This section looks for the pressure at which the lattice parameter a of SnSeS (P3m1) comes to 3.678 Å (to within 0.003 Å). The calculations use MACE-MPA-0+D3(BJ) in MACE 0.3.16. The choice of settings is limited to 0, 1, 2, 3 and 4 GPa, and no further values can be calculated.

The search starts at 0 GPa. The result there is 3.722 Å.

As things stand the result is too high. We know that pressure usually shortens the lattice parameters, and this points towards 1 GPa. That setting gives 3.705 Å.

A straight line through the last two runs reaches the target at about 2.6 GPa. The nearest available setting is 3 GPa, which gives 3.680 Å.

This is within the tolerance of the target, and the search is complete.